We want the biaxial strain in the (100) plane at which Al3InP4 (Amm2) has a density of 2.996 g/cm³, to within 0.008 g/cm³. To find it we run PBEsol in VASP at several settings. The setup allows runs at -2, -1, 0, +1 and +2 % and at nothing in between.

A first calculation at 0 % yields 3.073 g/cm³. Our last value was too high, and since stretching a crystal usually lowers its density, we know where to look next. The run at +1 % gives 3.032 g/cm³. Drawing a straight line through the last two points puts the target near +1.9 %. So we go to +2 %, which gives 2.991 g/cm³. That meets the target of 2.996 g/cm³ within the tolerance, so no further runs are needed.